Calculations with B3LYP in VASP are used to search 9 crystals that contain sulfur for one whose band gap comes to 3.912 eV, allowing a deviation of 0.090 eV, with one candidate calculated at a time. The calculations start from crystal structures that had already been relaxed with PBEsol. Each candidate's mean atomic mass is available beforehand and is given in the following table.

```
candidate      structure  mean atomic mass (u)
Hg4TeSeS2          P-4m2                134.13
Zn3CdS4            P-43m                 54.60
Zn5Se2S3              Cm                 58.10
BiSbTe2S              Pm                123.60
TaVS5             P2_1/m                 56.03
Cd2SnPb2S5           R3m                 91.82
ZnS          zinc blende                 48.72
Mg2Zn3Se2S3          R3m                 49.89
Ga2TeSeS              Cc                 75.62
```

Earlier results for crystals that contain sulfur show that those with a higher mean atomic mass mostly have a smaller band gap, and this trend guides the choice of candidates.

The first crystal calculated is BiSbTe2S, which gives 1.048 eV. The result lies below the target, so the next candidate should have a lower mean atomic mass. This is ZnS, whose mean atomic mass is 48.72 u, and it yields 3.849 eV. The search therefore ends with this crystal, which matches the target of 3.912 eV after two runs.